# Crystals that contain niobium: selecting by longitudinal speed of sound

Target: a longitudinal speed of sound of 5.3 km/s, within 0.1 km/s. Candidates: 10 crystals that contain niobium. Method: PET-OMAD-S in UPET, one calculation at a time.

The table lists the mean nearest-neighbour distance of each candidate. The values come from earlier calculations.

```
candidate	mean nearest-neighbour distance (Å)
TaNbTe8 (P422)	2.87
Ta5NbC6 (P-3m1)	2.22
TiNbCN (P3m1)	2.19
ZrNb2Mo3N6 (P3m1)	2.18
TaNb3BiAsP2 (Pm)	2.57
Nb2AsP (Pmm2)	2.55
Ta2NbMoP4 (Pmm2)	2.49
NbInO4 (P2/c)	1.96
TiNbMo2 (P2/m)	2.71
TaNbWP3 (Cm)	2.47
```

Earlier data on crystals that contain niobium help here. Those with a larger mean nearest-neighbour distance tend to have a lower longitudinal speed of sound. So the mean nearest-neighbour distance points to the next candidate.

Start with TaNbTe8. Result: 3.0 km/s. The last result is too low. So a crystal with a smaller mean nearest-neighbour distance is next: TaNbWP3, with 2.47 Å. It gives 5.9 km/s. Linear estimate from the last two results: a mean nearest-neighbour distance of about 2.55 Å. The nearest remaining candidate is Nb2AsP (2.55 Å). Result: 6.1 km/s. Nb2AsP breaks the rule of thumb. Its result lies further from the target. Other factors besides the mean nearest-neighbour distance matter. The search continues. Since the result is too high, the next candidate has a larger mean nearest-neighbour distance. This is TiNbMo2, with 2.71 Å. Its result: 5.4 km/s. That is close enough to 5.3 km/s. This crystal is the answer.